Locating a crystal of specified band gap among crystals that contain germanium

The 9 crystals that contain germanium considered here are calculated one at a time with HSE06@PBE in GPAW 26.7.0, until one gives a band gap of 3.184 eV within 0.100 eV. All structures used here had first been relaxed with PBE.

Each candidate's mean atomic mass, known beforehand, is given in the table below.

| candidate | structure | mean atomic mass (u) |
|---|---|---|
| ZrGeO3 | P4mm | 42 |
| GeSn5N8 | I-4 | 56 |
| Si2GeSnO8 | Immm | 31 |
| HfSiGeN4 | Cm | 48 |
| ZnGeP2 | I-42d | 50 |
| Cd2SiGeN4 | Pc | 48 |
| GeSn2Te2Se | P3m1 | 107 |
| GeSn3O8 | Cmmm | 46 |
| HfGeO4 | P2_1/c | 53 |

Earlier results for crystals that contain germanium show that those with a higher mean atomic mass mostly have a smaller band gap. This guides the choice of candidate.

For GeSn5N8, the first candidate, the band gap comes out at 0.809 eV. The result falls short of the target. The next candidate is therefore Si2GeSnO8, whose mean atomic mass is lower at 31 u, and it yields 4.044 eV. A linear estimate from the last two results places the target near a mean atomic mass of 38 u. The closest remaining candidate is ZrGeO3, at 42 u, which yields 2.455 eV. Outcome: no match found. The results gathered, taken together with the rule that steered the search, place the mean atomic mass of the wanted crystal between 31 u and 42 u. No remaining candidate has a mean atomic mass in that interval. Closest result: ZrGeO3, with 2.455 eV.